For HfTi3N2 (Pmn2_1), the question is which biaxial strain in the (001) plane brings the mean nearest-neighbour distance to 2.101 Å within 0.002 Å. Calculations with PBEsol in VASP 6.6.1 were used to find out. It should be said that runs could only be carried out at -2.4, -1.2, 0, +1.2 and +2.4 %, and no intermediate settings were considered.

I started at +1.2 %, which gives 2.093 Å. It is known that stretching a crystal usually moves its atoms apart. As the result up to this point was too low, this pointed towards +2.4 %, which gave 2.100 Å. This is close enough to 2.101 Å to meet the tolerance, and so the search ended.